### Matching a target mean nearest-neighbour distance in PbTiO3 (P4mm) by varying the strain along [110] under uniaxial stress

The mean nearest-neighbour distance of PbTiO3 (P4mm) is to be brought to 2.0224 Å, within 0.0010 Å. The required strain along [110] under uniaxial stress is found by runs with PBEsol, done in VASP. The runs are limited to 0, +1.5, +3 and +4.5 %.

First, 0 % is tried. It gives 1.9990 Å. +1.5 % is chosen next. The reason is that the current value is too low and stretching a crystal usually moves its atoms apart. The run at +1.5 % gives 2.0081 Å. By a linear estimate, about +3.9 % is needed. This is rounded to +4.5 %. There, 2.0223 Å is obtained. This lies within the tolerance of the target. The search is finished after three runs.

All runs described above are listed below in the order in which they were made.

| strain (%) | mean nearest-neighbour distance (Å) |
|---|---|
| 0 | 1.9990 |
| 1.5 | 2.0081 |
| 4.5 | 2.0223 |